For ScGaO3 (P6_3/mmc), the density is to be brought to 4.62 g/cm³, within 0.01 g/cm³, by choice of biaxial strain in the (11-20) plane. Each run is a calculation with PET-OMat-S in UPET 0.3.1. Only the following settings are available for calculation: -2.4, -1.2, 0, +1.2 and +2.4 %.

The search begins at 0 %, where the value is 4.74 g/cm³.

The value so far is too high. Since stretching a crystal usually lowers its density, the next run uses +2.4 %. It gives 4.62 g/cm³. The deviation from the target 4.62 g/cm³ is within the tolerance. The search ends here.